At which share of In replaced by Ag does the lattice parameter c of CaIn2 (P6_3/mmc) reach 7.8064 Å, within 0.0030 Å? We answer this with r2SCAN calculations in VASP. Runs can be performed at 0, 4.17, 8.33 and 25 %, but not at any intermediate setting.

Starting at 25 %, we obtain 7.5354 Å. Our first choice was an extreme setting, and its result was too low. All remaining candidates therefore lie on one side, and 8.33 % comes next, with a result of 7.7815 Å. The last step went the right way but not far enough, so we go on to 4.17 %, which gives 7.8043 Å. That result meets the target of 7.8064 Å within the tolerance, and we stop after three runs.

The table below lists all runs described above, in the order in which they were made.

| share replaced (%) | c (Å) |
|---|---|
| 25 | 7.5354 |
| 8.33 | 7.7815 |
| 4.17 | 7.8043 |